This entry searches 10 crystals that contain oxygen for one with an elastic constant C11 of 125.9 GPa, within 10.0 GPa. Candidates are calculated one by one with PBEsol in VASP. Formation energy for each candidate, from earlier calculations:

| candidate | structure | formation energy (eV/atom) |
|---|---|---|
| NaCNO | R3m | -0.97 |
| La2MoO6 | P-31m | -2.70 |
| MgSiO3 | R-3c | -2.63 |
| Al6TeO12 | R-3 | -2.62 |
| NaCaO2 | P4/mmm | -1.85 |
| HfO2 | P4_2/mnm | -3.63 |
| YBi2ClO4 | P4/mmm | -2.14 |
| MgSc4CdO8 | F-43m | -3.14 |
| TaGaO4 | I4_1/amd | -2.44 |
| Sr2GaSbO6 | Fm-3m | -2.34 |

For crystals that contain oxygen, earlier results indicate that the elastic constant C11 is mostly lower where the formation energy is higher. The search uses this to decide which candidate to try.

Starting with NaCNO gives an elastic constant C11 of 35.4 GPa. Below the target. A lower formation energy is needed, so NaCaO2 comes next, with -1.85 eV/atom. Its result is 131.6 GPa. That matches 125.9 GPa. Search done after two runs.